We want the biaxial strain in the (001) plane at which Cu2ZnSnS4 (I-4) has a band gap of 1.347 eV, to within 0.006 eV. The runs use HSE06 in the unnamed code. The available settings are 0, +1.2, +2.4 and +3.6 %. There are no runs at any other setting.

The first run is at 0 % and gives 1.434 eV. Too high at an extreme setting means the search can only move one way. The next run uses +1.2 % and returns 1.387 eV. Draw a straight line through the last two points: it hits the target near +2.2 %. We take +2.4 %, the closest setting, and get 1.347 eV. This lies within the tolerance of the target, and the search is done.

Written out in one place, the runs above in the order they were made:

```
strain (%)  band gap (eV)
0                   1.434
1.2                 1.387
2.4                 1.347
```